## Setting the shear strain between [110] and [001] to obtain a given mean nearest-neighbour distance for Si2C3 (I-4m2)

For Si2C3 (I-4m2), we search for the shear strain between [110] and [001] that gives a mean nearest-neighbour distance of 1.834 Å, within 0.002 Å, using GFN1-xTB as implemented in tblite. We compute this quantity only at 0, +1.8, +3.6 and +5.4 %.

Starting at +3.6 %, we obtain a value of 1.837 Å.

The value exceeds the target. Since one run does not reveal the direction, we calculate a second point at +5.4 % and obtain 1.829 Å. No setting meets the tolerance. The target of 1.834 Å lies between the results for the neighbouring settings +3.6 % and +5.4 %, but neither falls close enough. The closest is +3.6 %, with 1.837 Å, and a straight line between the two results reaches the target at about +4.3 %.